### Selection of crystals that contain tin by density

Calculations with PBEsol in VASP 6.6.1 are used to search 16 crystals that contain tin for a density of 7.583 g/cm³, within 0.200 g/cm³. One candidate is calculated at a time. The mean atomic mass of each candidate is already known and is listed below.

\begin{tabular}{lr}
\hline
candidate & mean atomic mass (u) \\
\hline
Sn3CO8 (Cmmm) & 41.34 \\
CdSnS2 (Pmmm) & 73.81 \\
MgSn2PbO6 (P4/mmm) & 56.49 \\
Zn5AlAgSn (R3m) & 72.56 \\
Ti2GeSnO8 (P-1) & 34.59 \\
Y2PtSnO6 (R-3) & 58.76 \\
GeSnSeC (R3m) & 70.58 \\
CdGe2SnO7 (C2) & 44.40 \\
SiGeSn6O16 (Immm) & 44.54 \\
Li2SnN2 (P-3m1) & 32.12 \\
AuSnBi (P3m1) & 174.89 \\
CuAu2Sn (Pmm2) & 144.05 \\
GeSnTe2 (P4/mmm) & 111.63 \\
GeSn3C2 (I-4m2) & 75.46 \\
GeSn3S4 (R3m) & 69.62 \\
SnPF (P-6m2) & 56.23 \\
\hline
\end{tabular}

The selection relies on a trend seen in earlier results for crystals that contain tin: those with a higher mean atomic mass mostly have a higher density.

1. The initial candidate is GeSnSeC, which gives 5.471 g/cm³.
2. Since the result falls short of the target, the next candidate should have a higher mean atomic mass. This is GeSnTe2 (111.63 u), which gives 6.508 g/cm³.
3. A straight line through the last two results puts the target at a mean atomic mass of about 154.18 u. Of the remaining candidates, CuAu2Sn comes nearest (144.05 u), and it gives 13.899 g/cm³.

The search is closed without a match. Based on the results obtained and the rule used to guide the search, the desired crystal should have a mean atomic mass between 111.63 u and 144.05 u, but none of the remaining candidates falls in that range. The closest result was that of GeSnTe2, at 6.508 g/cm³.